At what biaxial strain in the (0001) plane does the in-plane stress of La2MgIn9 (P-3m1) come to −1.7 GPa, within 0.3 GPa? Calculations with r2SCAN in the unnamed plane-wave code answer this. The available settings are limited to -3, -1.5, +1.5 and +3 %.

The first run, at +3 %, gives 2.6 GPa.

Our current value is too high, and more stretching needs more tensile stress. The search therefore moves to +1.5 %, which gives 1.5 GPa.

Drawing a straight line through the last two results, we expect the target near −2.9 %. We take the closest available setting, −3 %, and get −4.2 GPa.

A straight line through the last two runs reaches the target at about −1.0 %. The nearest setting available is −1.5 %, which gives −1.9 GPa.

That is within the tolerance, so the search ends here.